Selecting from crystals of space group R3m by bulk modulus

This search goes through 9 crystals of space group R3m, calculating the bulk modulus of each in turn with PET-OMAD-S in UPET, until one reaches 228.7 GPa within 1.0 GPa.

Earlier calculations give the mean nearest-neighbour distance of each candidate:

| candidate | mean nearest-neighbour distance (Å) |
|---|---|
| Al3InAs4 | 2.475 |
| Ga4In4Bi4Sb3As | 2.726 |
| GaTlAsP | 2.439 |
| Al2AsP | 2.392 |
| ScCdPS | 2.481 |
| InCdPS | 2.524 |
| VWPC | 2.174 |
| Hg4Te2SeS | 2.669 |
| MgAl3InCdS8 | 2.442 |

Guiding the choice is a trend from earlier results for crystals of space group R3m: those with a larger mean nearest-neighbour distance mostly have a lower bulk modulus.

The first candidate is InCdPS, and its bulk modulus comes out as 60.4 GPa. That is too low, so a crystal with a smaller mean nearest-neighbour distance is next: VWPC, whose mean nearest-neighbour distance is 2.174 Å. It gives 228.1 GPa. This crystal is the one sought, matching 228.7 GPa. The search ends after two runs.